The aim is to find the pressure at which the lattice parameter c of MgH2 (rutile) reaches 2.981 Å, within 0.003 Å. Calculations with PBEsol in Quantum ESPRESSO 7.5 are used to answer this. Runs can be performed at 0, 2.5, 5 and 7.5 GPa, and at no settings in between.

The first run, at 0 GPa, gives 3.007 Å. At this point the result is too high. It is known that pressure usually shortens the lattice parameters. This points the search toward 2.5 GPa, where the value is 2.981 Å. The result lies within the tolerance, and the search is complete after two runs.